Among 11 crystals that contain aluminium, we look for one with a transverse speed of sound of 2.909 km/s, to within 0.060 km/s. Candidates are calculated one after another with LAK in VASP.

Earlier calculations give the volume per atom of each candidate:

<table>
<tr><th>candidate</th><th>structure</th><th>volume per atom (Å³)</th></tr>
<tr><td>AlSb</td><td>zinc blende</td><td>30.771</td></tr>
<tr><td>Al4As3P</td><td>Pmm2</td><td>22.805</td></tr>
<tr><td>AlNi</td><td>CsCl type</td><td>12.104</td></tr>
<tr><td>Al4AsP3</td><td>P-43m</td><td>21.415</td></tr>
<tr><td>AlP</td><td>zinc blende</td><td>20.768</td></tr>
<tr><td>CsAlO2</td><td>Fd-3m</td><td>16.976</td></tr>
<tr><td>Al2InAsP2</td><td>P3m1</td><td>23.552</td></tr>
<tr><td>YScAlN3</td><td>P3m1</td><td>11.633</td></tr>
<tr><td>RbAlO2</td><td>Fd-3m</td><td>16.219</td></tr>
<tr><td>Al3As2P</td><td>I-4m2</td><td>22.569</td></tr>
<tr><td>Al4As3P</td><td>P-43m</td><td>22.805</td></tr>
</table>

Earlier results hold a useful trend for crystals that contain aluminium. Their transverse speeds of sound mostly fall as their volumes per atom rise, so a larger volume per atom points to a lower transverse speed of sound, and this guides the choice.

First comes Al2InAsP2, whose transverse speed of sound is 3.565 km/s.

Too high, so we move to a larger volume per atom. For AlSb, with 30.771 Å³, the result is 2.903 km/s.

The match is within the tolerance, so the search over crystals is complete.